Target: a density of 4.74 g/cm³ for CaLi2ZrAs4 (P4mm), within 0.01 g/cm³. To get there, the biaxial strain in the (110) plane is changed and each run is calculated in VASP with r2SCAN. Calculations are limited to -0.75, 0, +0.75 and +1.5 %.

Beginning with +0.75 %, the value comes out at 4.79 g/cm³. Stretching a crystal usually lowers its density. With the value too high, that points to +1.5 % as the next setting. Result: 4.74 g/cm³. Close enough to 4.74 g/cm³. Stopped after two runs.